The target is a density of 16.77 g/cm³ for IrRu (P4/mmm), to within 0.02 g/cm³. The setting varied is biaxial strain in the (001) plane, and each run uses PW91 in GPAW. Of all possible settings, only 0, +0.75, +1.5 and +2.25 % are covered by calculations.

The search begins at +0.75 %, with a result of 17.08 g/cm³. Given that stretching a crystal usually lowers its density, and that the present result is too high, the search continues with +1.5 %. The value there is 16.92 g/cm³.

On a straight line through the previous two results the target falls at about +2.20 %. Running at +2.25 %, the nearest setting, gives 16.77 g/cm³. Here the result is close enough to 16.77 g/cm³ to fall within the tolerance, which ends the search.